Finding a target change in volume per atom among point defects in crystals that contain tellurium

Sought is a crystal among 13 point defects in crystals that contain tellurium whose change in volume per atom is 2.02 % (within 0.10 %). Candidates are calculated one after the other with PBE+D3(BJ), using VASP.

The distance to the site's neighbours of each candidate, known from earlier calculations, is listed in the table below.

| candidate | crystal structure | defect | mean distance to neighbours (Å) |
|---|---|---|---|
| MoTeS | P-3m1 | As-doped, −0.8% biaxial strain in the (0001) plane, cell of 24 atoms | 2.5233 |
| As2TeC2 | P-3m1 | S-doped, cell of 35 atoms | 2.4000 |
| PtSnTe4 | P2/m | Sb-doped, cell of 24 atoms | 3.0042 |
| Pt4Te3Se3S2 | P3m1 | As-doped, cell of 36 atoms | 2.4857 |
| ZrMoTeS3 | P3m1 | 5.56% I | 2.7869 |
| Ta2TeSe3 | P3m1 | As-doped, cell of 36 atoms | 2.5716 |
| TiPd2Te4Se2 | P3m1 | P-doped, cell of 36 atoms | 2.4072 |
| CdMoTeO6 | P-42_1m | Zn-doped, cell of 36 atoms | 2.0311 |
| Sn2Te2SeS | P3m1 | Bi-doped, cell of 24 atoms | 2.9718 |
| TiPtTe2Se2 | P3m1 | 25% Bi | 2.7608 |
| Ga2In2TeSe3 | P3m1 | As-doped, cell of 32 atoms | 2.6012 |
| GaIn3TeSe3 | P3m1 | 25% Ge | 2.5742 |
| TaTeS | P-6m2 | 25% N | 2.0912 |

For point defects in crystals that contain tellurium, earlier results indicate that the change in volume per atom is mostly larger when the distance to the site's neighbours is larger. This trend was applied when selecting candidates.

For S-doped As2TeC2, the first candidate, a change in volume per atom of −1.21 % is calculated.

The result is below the target. ZrMoTeS3 with 5.56% I, whose distance to the site's neighbours is larger (2.7869 Å), is calculated next, and 2.03 % is obtained.

Since the result lies within the tolerance of the target, the search among the crystals is ended here, after two runs.